**SnS2 (single layer): electron affinity controlled by biaxial strain in its plane**

To locate the biaxial strain in its plane that brings the electron affinity of SnS2 (single layer) to 5.48 eV (tolerance 0.01 eV), we carried out a series of LDA calculations with CP2K. Calculations are available only at the following settings: -2.4, -1.2, 0, +1.2 and +2.4 %.

The search started at 0 % with a result of 5.42 eV.

This is too low, and since the direction of change is not yet known, a second run was made at +1.2 %. It gives 5.48 eV. The result is within the tolerance, so no further runs were required.